CsBaSb4 (Pm): adjusting biaxial strain in the (100) plane to reach a given density

The aim is to find the biaxial strain in the (100) plane at which CsBaSb4 (Pm) has a density of 5.03 g/cm³ to within 0.01 g/cm³, using PBE in VASP. Only -1, -0.5, 0, +0.5 and +1 % can be used as settings for the runs.

The first run, at −0.5 %, gives 5.13 g/cm³. The value so far is too high. Since stretching a crystal usually lowers its density, the next run uses 0 %, which gives 5.10 g/cm³. Drawing a straight line through the last two results suggests about +1.17 %. The nearest setting we can use is +1 %, giving 5.03 g/cm³. That is within the tolerance of the target, so the search stops here.